### Finding the share of Sb replaced by As that gives GaAlSb2 (P-4m2) a chosen lattice parameter c

At what share of Sb replaced by As does the lattice parameter c of GaAlSb2 (P-4m2) reach 6.1441 Å, to within 0.0200 Å? We answer this with calculations using PBEsol in VASP 6.6.1. We can carry out runs at 0, 25, 50, 75 and 100 % and at no other settings.

The first run, at 25 %, gives 6.0126 Å. Too low, then. One point says nothing about direction, so we add a run at 75 % and obtain 5.7770 Å. That step moved us away from the target. We therefore try 0 %, on the other side, and obtain 6.1391 Å. This is within the tolerance, and the search ends here after three runs.

To keep track of the procedure, the table below shows every run in turn, from the first to the last.

| share replaced (%) | c (Å) |
|---|---|
| 25 | 6.0126 |
| 75 | 5.7770 |
| 0 | 6.1391 |